The question addressed is which of 13 crystals that contain niobium has a formation energy of −1.39 eV/atom, within 0.06 eV/atom. The formation energy is calculated one candidate at a time with vdW-DF-cx in VASP. Values of mean nearest-neighbour distance from earlier calculations are given below for each candidate.

<table>
<tr><th>candidate</th><th>structure</th><th>mean nearest-neighbour distance (Å)</th></tr>
<tr><td>NbAg3Se4</td><td>P-43m</td><td>2.54</td></tr>
<tr><td>NbAl10W</td><td>P312</td><td>2.76</td></tr>
<tr><td>BaNbO3</td><td>cubic perovskite</td><td>2.22</td></tr>
<tr><td>Nb2Pd</td><td>P4/nmm</td><td>2.74</td></tr>
<tr><td>Zr2HfNbN4</td><td>P-6m2</td><td>2.24</td></tr>
<tr><td>TaNbN2</td><td>Imm2</td><td>2.22</td></tr>
<tr><td>NbAl10Mo</td><td>P312</td><td>2.76</td></tr>
<tr><td>HfTi2NbN4</td><td>P-6m2</td><td>2.16</td></tr>
<tr><td>TiNbAl10</td><td>P312</td><td>2.80</td></tr>
<tr><td>Zr2Nb2CN3</td><td>R-3m</td><td>2.23</td></tr>
<tr><td>TaNbAl10</td><td>P312</td><td>2.79</td></tr>
<tr><td>NbWS4</td><td>P-6m2</td><td>2.44</td></tr>
<tr><td>TaNb2Ru3</td><td>P4/mmm</td><td>2.70</td></tr>
</table>

Among crystals that contain niobium, a larger mean nearest-neighbour distance has mostly been found together with a higher formation energy in earlier results. The choice of the next candidate is guided by this. A first calculation was made for BaNbO3, giving −3.01 eV/atom. Since the result was too low, TaNb2Ru3 was chosen next for its larger mean nearest-neighbour distance of 2.70 Å. A value of −0.23 eV/atom was obtained. A linear estimate from the last two results places the target near a mean nearest-neighbour distance of 2.50 Å. The closest remaining candidate is NbAg3Se4, at 2.54 Å, for which −0.31 eV/atom was obtained. That is too high, so the next candidate should have a smaller mean nearest-neighbour distance: Zr2Nb2CN3, with a mean nearest-neighbour distance of 2.23 Å. It gives −1.38 eV/atom. The target of −1.39 eV/atom is met by this crystal, so the search is ended here.